At which biaxial strain in the (0001) plane does the density of WSe2 (P6_3/mmc) reach 9.002 g/cm³, within 0.030 g/cm³? We answer this with PBE+D3(BJ) calculations in VASP. The choice of settings is limited to 0, +1.2, +2.4 and +3.6 %.

We start at +1.2 % and obtain 9.340 g/cm³. It is known that stretching a crystal usually lowers its density. The value so far is too high, so the next run uses +3.6 %, with a result of 8.990 g/cm³. The value is close enough to the target, so the search ends after two runs. The exact value 9.002 g/cm³ would lie at about +3.52 %, interpolating between the runs.